The density of Hf4TiCN4 (R3m) was calculated with SevenNet at the SevenNet-0 level for several values of the biaxial strain in the (10-10) plane, until a value of 12.667 g/cm³ was reached within 0.030 g/cm³. The available settings are restricted to -4.5, -3, -1.5 and 0 %.

The search was started at -3 %, where 12.467 g/cm³ was found.

The value obtained so far was too low. Since stretching a crystal usually lowers its density, the search moved to -4.5 %, which gave 12.680 g/cm³.

With this value, the target is reproduced within the tolerance, and the search was terminated.